## Finding the pressure that gives LiPtRhBi (F-43m) a chosen volume per atom

We look for the pressure at which the volume per atom of LiPtRhBi (F-43m) reaches 16.29 Å³, within 0.07 Å³, using PET-OMat-S in UPET 0.3.1. Only the settings 0, 3, 6 and 9 GPa are available for runs.

Starting at 0 GPa, the calculation yields 16.95 Å³. The value so far is too high. Since pressure lowers the volume per atom, the next run uses 3 GPa, which gives 16.52 Å³. Next, a linear estimate: about 4.6 GPa. The nearest available setting is 6 GPa, and it gives 16.15 Å³. The search ends without a match. Between the neighbouring settings 3 GPa and 6 GPa the results bracket 16.29 Å³, but both miss the tolerance. 6 GPa comes closest at 16.15 Å³. Interpolating linearly, the target would be reached at about 4.9 GPa.